This section concerns the pressure needed for the volume per atom of La2AlGaO6 (P4/mmm) to reach 11.01 Å³, within a tolerance of 0.02 Å³. I ran PBEsol calculations in VASP 6.6.1 at successive settings. Calculations can be carried out only at the following settings: 0, 2.5, 5 and 7.5 GPa.

The initial calculation at 0 GPa resulted in 11.14 Å³.

The value obtained so far was too high. Since pressure lowers the volume per atom, I chose 2.5 GPa as the next setting, which gave 11.01 Å³.

This lies within the tolerance around the target of 11.01 Å³, so I ended the search after two runs.